### CdS (NiAs type): electron affinity against thickness of a film with (11-20) faces

Question: at which thickness of a film with (11-20) faces does the electron affinity of CdS (NiAs type) reach 4.934 eV, within 0.030 eV? Calculations with PBE in GPAW 26.7.0 answer it. We can run at 3.8, 7.6, 11.5 and 15.3 Å only.

First run at 11.5 Å: 4.740 eV.

The result is too low. To find the direction, a second run is made at 15.3 Å, which gives 4.940 eV. This is within tolerance of the target, so the search ends.